# Among crystals of space group R3m, one crystal with the wanted density

Which of 10 crystals of space group R3m has a density of 4.724 g/cm³, within 0.100 g/cm³? The density is calculated with r2SCAN in VASP, one candidate at a time. The table below gives the known mean atomic mass of every candidate.

\begin{tabular}{lr}
\hline
candidate & mean atomic mass (u) \\
\hline
Ga2SbAs & 84.03 \\
Li4NiHg2Sn & 75.79 \\
Ga4As2PN & 59.21 \\
ScInO3 & 41.55 \\
AlGa3InSb5 & 95.98 \\
Al2In5Sb2N5 & 67.26 \\
ScAlN2 & 24.99 \\
ZnCd2Hg2Te5 & 132.94 \\
TaNbSiC & 78.49 \\
Zn4CdS5 & 53.42 \\
\hline
\end{tabular}

Among crystals of space group R3m, previous calculations indicate that a higher mean atomic mass usually goes with a higher density. This trend informs which candidate to examine next.

1. The first candidate is ScAlN2, whose density comes out as 3.331 g/cm³.
2. The last result lies below the target, which points to a crystal with a higher mean atomic mass. Zn4CdS5, at 53.42 u, produces 4.298 g/cm³.
3. Linear estimation gives a mean atomic mass of about 65.94 u for the target. Among the candidates left, Al2In5Sb2N5 lies nearest at 67.26 u, and its result is 5.986 g/cm³.
4. The target should lie near a mean atomic mass of 56.91 u, by a straight line through the last two results. Ga4As2PN has 59.21 u, the nearest value left. The calculation gives 5.120 g/cm³.

After four runs, the search closes without a match. Taken together with the rule that guided it, the results point to a crystal whose mean atomic mass lies between 53.42 u and 59.21 u, yet none of the remaining candidates falls in that range. The nearest result was that of Ga4As2PN, at 5.120 g/cm³.